At what uniaxial strain along z does Pt (fcc) reach an energy above the undeformed crystal of 3.3 meV/atom, to within 0.7 meV/atom? Calculations with r2SCAN in the unnamed plane-wave code can settle this. Only the following settings are available for the runs: -3, -2.5, -2, -1.5, -1 and -0.5 %.

A first calculation at -2 % comes out at 6.6 meV/atom.

At this point the result is too high. The physics helps here: the energy rises as the crystal is deformed further. So -1.5 % is the sensible next step, and it returns 3.7 meV/atom. That is within the tolerance, so the search stops here.